**Search among crystals that contain indium for a target Debye temperature**

Which of 12 crystals that contain indium has a Debye temperature of 309.96 K, within 10.00 K? The Debye temperature is calculated for one candidate at a time, with PBE in the unnamed plane-wave code. Earlier calculations provide the mean nearest-neighbour distance of every candidate. The values are shown below.

| candidate | mean nearest-neighbour distance (Å) |
|---|---|
| GaInS2 (P4/mmm) | 2.734 |
| YGaIn2N4 (Cm) | 2.088 |
| InAgS2 (I-42d) | 2.526 |
| In3As2P (I-4m2) | 2.636 |
| In3Sb2As (I-4m2) | 2.790 |
| AlIn2AsP2 (P3m1) | 2.499 |
| La3In (Cu3Au type) | 3.591 |
| AlInCdO4 (R3m) | 2.016 |
| Y2Ga5In (I4/mmm) | 3.065 |
| ScGa3In2N6 (Cm) | 2.025 |
| InSb (zinc blende) | 2.873 |
| Al2InN3 (Cmc2_1) | 1.951 |

For crystals that contain indium, earlier results indicate that the Debye temperature mostly falls as the mean nearest-neighbour distance rises. Candidates were therefore chosen on this basis.

1. In3As2P is calculated first. A Debye temperature of 248.80 K is obtained.
2. A crystal with a smaller mean nearest-neighbour distance is required, as the last value is too low. AlIn2AsP2, whose mean nearest-neighbour distance is 2.499 Å, yields 310.69 K.

A value of 310.69 K is obtained for AlIn2AsP2, which meets the target after two runs.